# Target band gap of AlP (zinc blende): scan over thickness of a film with (110) faces

The question was at which thickness of a film with (110) faces the band gap of AlP (zinc blende) would come to 1.73 eV, with a tolerance of 0.02 eV. Calculations with HSE06@PBE in GPAW were used to answer it. The calculations started from crystal structures that had been relaxed with PBE. Runs were limited to 5.8, 9.7, 13.6 and 17.5 Å, and the answer was sought among these settings only.

We started at 13.6 Å, which gave 1.80 eV.

The value was above the target. Since a single run gave no direction, we tried 9.7 Å next, which gave 1.74 eV.

That result was close enough to 1.73 eV, so the search stopped after two runs.